At which biaxial strain in the (10-10) plane does ZnCO3 (R-3c) reach a band gap of 3.36 eV, within 0.01 eV? This is answered with PBEsol calculations in VASP. Only the settings -3, -1.5, 0, +1.5 and +3 % are available for calculation.

Run 1 is at -3 % and gives 3.64 eV. At the starting setting, which lies at one end of the range, the value came out too high. All remaining candidates lie on one side of this setting. Of these, 0 % was run next. Its result is 3.61 eV.

A larger step in the same direction is needed. The run at +3 % gives 3.37 eV. The deviation from 3.36 eV is within the tolerance. In total, the search took three runs.